We calculate the band gap of 15 crystals of space group Pm that contain nitrogen one after the other with HSEsol in VASP, until a value lies within 0.200 eV of 2.717 eV. Before the property calculations, each structure was relaxed with PBEsol. Already available is the mean atomic mass of every candidate, as shown below.

| candidate | mean atomic mass (u) |
|---|---|
| Al2GaAsN4 | 32 |
| Al2Ga2Sb3N | 72 |
| YSc6Ga3N10 | 35 |
| Hf3Ti2WN6 | 75 |
| ZrSi4GeN8 | 28 |
| Al2GaInN4 | 37 |
| Hf3Ti2CrN6 | 64 |
| GaInSbN | 80 |
| AlGa2BAs2N2 | 44 |
| Si3Ge3N8 | 30 |
| Al3GaP2N2 | 30 |
| Si4GePbN8 | 36 |
| Si2Ge3SnN8 | 36 |
| ScGaInN3 | 45 |
| YAlN2 | 36 |

Within crystals of space group Pm that contain nitrogen, earlier results link a higher mean atomic mass to a smaller band gap in most cases. Candidates are chosen with this in mind. Candidate 1, Si2Ge3SnN8, yields 3.620 eV. The result exceeds the target. Moving to a higher mean atomic mass, we take ScGaInN3 (45 u), which gives 2.084 eV. A straight line through the last two results puts the target at a mean atomic mass of about 41 u. Of the remaining crystals, AlGa2BAs2N2 comes nearest (44 u) and gives 0.000 eV. The result for AlGa2BAs2N2 moved away from the target, against the rule of thumb, so the mean atomic mass is not all that counts. The search continues. Since the value is below the target, the next candidate has a lower mean atomic mass: Al2GaInN4 at 37 u, giving 2.855 eV. This value matches the target of 2.717 eV within the tolerance, so the search ends with this crystal.